Among 10 films with (10-10) faces, one with a surface energy of 3.4 J/m² to within 0.1 J/m² is sought. Each candidate in turn is calculated with SevenNet-l3i5 in SevenNet 0.13.0.

The table below lists the mean nearest-neighbour distance of each candidate, taken from calculations made earlier.

| candidate | crystal structure | film | mean nearest-neighbour distance (Å) |
|---|---|---|---|
| AlNi(10-10) | R-3m | 8.7 Å | 2.43 |
| InAs(10-10) | wurtzite | 3.7 Å | 2.70 |
| Ti(10-10) | P6/mmm | 6.6 Å | 2.60 |
| AuPdSn2(10-10) | P-3m1 | 14.7 Å | 2.76 |
| NiCu(10-10) | R-3m | 5.7 Å | 2.43 |
| Ce2ZrO6(10-10) | P-3m1 | 13.2 Å | 2.18 |
| YGaPt2(10-10) | P6_3/mmc | 11.3 Å | 2.64 |
| TiVC2(10-10) | R-3m | 5.2 Å | 1.96 |
| HfN(10-10) | NiAs type | 10.8 Å | 2.23 |
| Co(10-10) | hcp | 13.0 Å | 2.45 |

Since earlier results for films with (10-10) faces mostly pair a larger mean nearest-neighbour distance with a lower surface energy, the candidates are chosen accordingly. The first candidate is NiCu(10-10), whose surface energy comes out as 1.8 J/m². Since the value is too low, TiVC2(10-10) is chosen next for its smaller mean nearest-neighbour distance of 1.96 Å. It yields 3.4 J/m². This crystal is therefore the one sought, and the search ends.